Target: band gap = 1.598 eV ± 0.060 eV. Candidates: 12 crystals that contain zirconium. Method: PBE in GPAW, one candidate per run. The geometries were taken from a prior relaxation with PBE+D3(BJ).

The following table gives the known mean atomic mass of all candidates.

```
candidate   structure  mean atomic mass (u)
ZrHf3Te4S4         Cm                 105.4
ZrSnSe4          P2/m                  87.6
ZrHfTeS3           Cm                  82.2
ZrS2        CdI2 type                  51.8
ZrTiN2Cl2        Pmm2                  39.7
ZrHfS4           C2/m                  66.3
ZrHf3Se8         C2/m                 104.9
ZrHf2Se6        P-3m1                 102.4
ZrHfTe2SeS       P3m1                 106.0
ZrMo2S6            Cm                  52.8
ZrHfCl8            P2                  55.3
Zr2SiGeO8        Pmm2                  34.3
```

Among crystals that contain zirconium, a higher mean atomic mass has in earlier results mostly gone with a smaller band gap. The choice of candidates follows this rule.

Starting with ZrSnSe4, the calculated band gap is 0.000 eV. Since the value lies below the target, ZrTiN2Cl2 is chosen for its lower mean atomic mass of 39.7 u. It yields 0.944 eV. The result falls short of the target. The next candidate has a lower mean atomic mass: Zr2SiGeO8 (34.3 u), giving 1.591 eV. The tolerance is met, and this crystal is the one looked for. The search took three runs.